Maximum zone-centre phonon frequency without LO shift of Al2AsP (R3m) as a function of biaxial strain in the (0001) plane

For Al2AsP (R3m), we look for the biaxial strain in the (0001) plane that gives a maximum zone-centre phonon frequency without LO shift of 386 cm⁻¹ within 1 cm⁻¹. The maximum zone-centre phonon frequency without LO shift is calculated with GFN1-xTB, using tblite. Only the following settings can be used in a run: -2.4, -1.2, 0, +1.2 and +2.4 %.

The first run, at -2.4 %, gives 416 cm⁻¹. The result of the first run, made at the edge of the range of settings, was above the target. This leaves settings on one side only. Of these, -1.2 % is run next, with the result 401 cm⁻¹. The linear estimate from the last two runs is about 0.0 %. At 0 %, the nearest available setting, the result is 393 cm⁻¹. A straight line through the last two runs reaches the target at about +1.1 %. The nearest available setting is +1.2 %, and it gives 389 cm⁻¹. A linear estimate from the last two runs puts the target near +2.1 %. We use the closest available setting, +2.4 %. It gives 386 cm⁻¹. The result meets the target of 386 cm⁻¹ within the tolerance. The search stops here.

The table below lists all runs described above, in the order in which they were made.

| strain (%) | max. phonon at Γ, no LO shift (cm⁻¹) |
|---|---|
| -2.4 | 416 |
| -1.2 | 401 |
| 0 | 393 |
| 1.2 | 389 |
| 2.4 | 386 |